The aim here is to find the biaxial strain in the (0001) plane at which NbWTeS3 (P3m1) attains a strain normal to the plane of 0.249 %, to within 0.050 %. The answer comes from calculations with PBE+D3(BJ), run in VASP 6.6.1. Within this study, a crystal can be computed at -1.6, -0.8, +0.8 and +1.6 % only.

The first run, at +0.8 %, gives -0.223 %.

It is well established that a crystal that is stretched in a plane usually gets thinner across it. As the current result was too low, the setting -0.8 % was the sensible next choice, and it returned 0.227 %. That is close enough to the target of 0.249 %, so the search stops after two runs.